### Tuning the electron affinity of CdS (wurtzite) by thickness of a film with (10-10) faces

The aim is to find the thickness of a film with (10-10) faces that gives CdS (wurtzite) an electron affinity of 4.52 eV, to within 0.04 eV. Runs with PBE+D3(BJ) in CP2K 2026.2 settle the question. Runs are available only at the following settings: 3.6, 7.1, 10.7 and 14.3 Å.

The search starts at 3.6 Å, which gives 3.73 eV.

Since the first value, taken at one end of the available settings, was too low, the remaining candidates all lie on a single side. Next comes 10.7 Å, and it gives 4.43 eV.

Going the same way a bit further, the run at 14.3 Å gives 4.53 eV.

That is within the tolerance, so the search ends here.